### Locating the biaxial strain in the (001) plane at which Co4RuSi10 (I4/mmm) reaches a set strain normal to the plane

At which biaxial strain in the (001) plane does the strain normal to the plane of Co4RuSi10 (I4/mmm) reach 2.800 %, within 0.300 %? We answer this with PBE calculations in VASP. Runs are possible only at -2, -1, +1 and +2 %, so the answer is limited to these settings.

We start at −1 % and obtain 1.423 %. Setting −2 % is tried next and gives 2.878 %. The choice follows from the last result being too low, since a crystal that is stretched in a plane usually gets thinner across it. With this, the target is met and the search is complete. The runs suggest that exactly 2.800 % corresponds to about −1.95 %.